# Searching crystals of three elements for a given minimum direct gap

The task is to find, among 12 crystals of three elements, one with a minimum direct gap of 6.75 eV ± 0.20 eV. The candidates are calculated one after another with LDA in FLEUR.

The mean atomic mass of each candidate is known beforehand. The values are:

| candidate | structure | mean atomic mass (u) |
|---|---|---|
| Cs2SnCl6 | Fm-3m | 66.4 |
| AlGa2Sb3 | P3m1 | 88.6 |
| La2SO2 | P-3m1 | 68.4 |
| AlB3P4 | P-43m | 22.9 |
| In3AsP2 | P3m1 | 80.2 |
| NaAg3S2 | Fd-3m | 68.5 |
| BaTiO3 | cubic perovskite | 46.6 |
| NaAu3S2 | Fd-3m | 113.0 |
| Al2SbAs | P3m1 | 62.7 |
| NaYF4 | R-3m | 31.3 |
| LaYO3 | P3m1 | 55.2 |
| ZnHgS2 | R3m | 82.5 |

For crystals of three elements, earlier results suggest that a higher mean atomic mass usually comes with a smaller minimum direct gap, so the choice follows that trend. The search begins with ZnHgS2, and the result is 0.30 eV. The value is too low. Moving to a lower mean atomic mass, we calculate NaYF4, whose mean atomic mass is 31.3 u, and obtain 6.77 eV. Since this value is within the tolerance of the target, the crystal is the one sought, found after two runs.